Selection of a crystal of prescribed volume per atom from crystals of the CsCl type

We search 12 crystals of the CsCl type for one with a volume per atom of 20.3 Å³ within 0.7 Å³, calculating volume per atom with PBE in VASP 6.6.1 for one candidate at a time.

The candidates and their known mean atomic mass:

```json
[
  {"candidate": "GaB", "mean atomic mass (u)": 40.27},
  {"candidate": "RbTl", "mean atomic mass (u)": 144.92},
  {"candidate": "YBe", "mean atomic mass (u)": 48.96},
  {"candidate": "LiTi", "mean atomic mass (u)": 27.40},
  {"candidate": "RbRe", "mean atomic mass (u)": 135.84},
  {"candidate": "HfGe", "mean atomic mass (u)": 125.56},
  {"candidate": "GaAs", "mean atomic mass (u)": 72.32},
  {"candidate": "InPd", "mean atomic mass (u)": 110.62},
  {"candidate": "BaZr", "mean atomic mass (u)": 114.28},
  {"candidate": "HgSb", "mean atomic mass (u)": 161.18},
  {"candidate": "ScAg", "mean atomic mass (u)": 76.41},
  {"candidate": "AlP", "mean atomic mass (u)": 28.98}
]
```

Among crystals of the CsCl type, previous calculations indicate that those with a higher mean atomic mass mostly have a larger volume per atom, which is used to select the next candidate. Initial candidate: LiTi, with 16.0 Å³. The last value lies below the target. Moving to a higher mean atomic mass, YBe (48.96 u) is calculated, and 19.9 Å³ is obtained. As this result lies within tolerance of the target value, this crystal is the one sought.